Which of 12 crystals of space group C2 has a band gap of 4.726 eV, within 0.100 eV, is settled here by calculating the candidates one after another with PBEsol in GPAW 26.7.0. For each candidate, the formation energy is already known from earlier calculations and is given in the following table.

```
candidate     formation energy (eV/atom)
Cu6HS2Cl                           −0.13
GeSnSe2S2                          −0.29
Cd4Ge3SnAs8                        −0.06
Ge9Pb                               0.17
TaNb3N4                            −1.36
ZrHfTeSeS2                         −0.93
MgZn3Si4O12                        −2.39
ZrHfO4                             −3.17
V2MnCuS7                           −0.48
Sc4ZnCdSe8                         −1.13
SiC                                 0.42
GaAg2BTe2Se2                       −0.12
```

Among crystals of space group C2, a higher formation energy has mostly gone with a smaller band gap in earlier results, and the choice of candidates follows this. With SiC as the first candidate, the result is 0.000 eV. The result is too low, so the next candidate should have a lower formation energy: ZrHfO4, at −3.17 eV/atom, which gives 4.746 eV. The tolerance is satisfied, which identifies this crystal as the one the search was looking for.